# Adjustment of pressure to set the lattice parameter b of TaVO5 (Cmmm)

The pressure is sought at which TaVO5 (Cmmm) has a lattice parameter b of 9.13 Å, with a tolerance of 0.03 Å. Calculations with CHGNet 0.3.0 in the chgnet package decide the question. The set of permitted settings is restricted to 0, 1.5, 3, 4.5 and 6 GPa.

Starting at 0 GPa, the result is 9.24 Å. The setting 1.5 GPa is chosen next, since the value so far is too high and pressure usually shortens the lattice parameters. The calculation at 1.5 GPa gives 9.12 Å. The deviation from 9.13 Å is within the tolerance. The search is complete after two runs.